**Finding the right strain along [010] under uniaxial stress for a chosen band gap in Si2GeO6 (C222)**

We look for the strain along [010] under uniaxial stress that gives Si2GeO6 (C222) a band gap of 4.510 eV, within 0.004 eV. Each run is a PBEsol calculation in Quantum ESPRESSO. Runs were possible at a fixed set of settings only. These were 0, +1, +2 and +3 %.

The search begins at 0 %, with a result of 4.596 eV. The first run sat at one end of the range of settings, and its value was too high. That leaves only settings on one side. The next run uses +1 %. It gives 4.577 eV. The value moved toward the target but stopped short. The next run, at +2 %, gives 4.549 eV. A linear estimate puts the target at roughly +3.4 %. We try +3 %, the nearest setting, and get 4.509 eV. That meets the target of 4.510 eV, so the search is over.